We search for the biaxial strain in the (100) plane that brings the strain normal to the plane of LiAgBrCl (P4/mmm) to 2.60 %, with a tolerance of 0.30 %. Each run uses MACE-MPA-0 in MACE. The calculations can be set up for the following settings and no others: -2.4, -1.2, +1.2 and +2.4 %.

At +2.4 %, the first calculation yields -2.42 %.

It is known that a crystal that is stretched in a plane usually gets thinner across it. The value so far is too low, so the next run uses +1.2 %, with a result of -1.26 %.

A straight line through the last two runs reaches the target at about -2.8 %. The nearest available setting is -2.4 %, which gives 2.80 %.

The result lies within the tolerance, and the target of 2.60 % is met after three runs.

The table below lists all runs described above, in the order in which they were made.

| strain (%) | normal strain (%) |
|---|---|
| 2.4 | -2.42 |
| 1.2 | -1.26 |
| -2.4 | 2.80 |